## Finding the biaxial strain in the (001) plane at which WMo (Cmmm) reaches a chosen volume per atom

Using MACE 0.3.16 with MACE-MPA-0, several runs were made to find the biaxial strain in the (001) plane at which WMo (Cmmm) has a volume per atom of 15.502 Å³, allowing a difference of 0.030 Å³. It should be kept in mind that runs are possible only at -2, -1, 0, +1 and +2 %.

The search starts at +2 %, where the result is 16.177 Å³. At this stage the value is too high. Since stretching a crystal usually gives it more volume, the search moved to +1 %, and the calculation there gave 16.006 Å³.

A straight line through the last two runs reaches the target at about −1.9 %. The nearest setting available is −2 %, which gives 15.519 Å³. This meets the target of 15.502 Å³ within the tolerance, and the search ends.

To make the steps easier to follow, every run described above is listed in the table below in the order it was made.

```
strain (%)  volume per atom (Å³)
2                         16.177
1                         16.006
−2                        15.519
```